The question here is at which pressure the density of MgZnSeS (P3m1) comes within 0.020 g/cm³ of 3.804 g/cm³. I answered it with PET-MAD-S 1.6+D3(BJ) calculations in UPET. I can only run the calculation at the following settings: 0, 1.5, 3 and 6 GPa.

I started at 3 GPa, which gives 3.895 g/cm³. So far the value is too high. Since pressure raises the density, I moved to 0 GPa, which gives 3.721 g/cm³. A straight line through the two latest runs points to about 1.4 GPa. The nearest available setting is 1.5 GPa, where I obtained 3.811 g/cm³. With this result the search is finished, after three runs in total.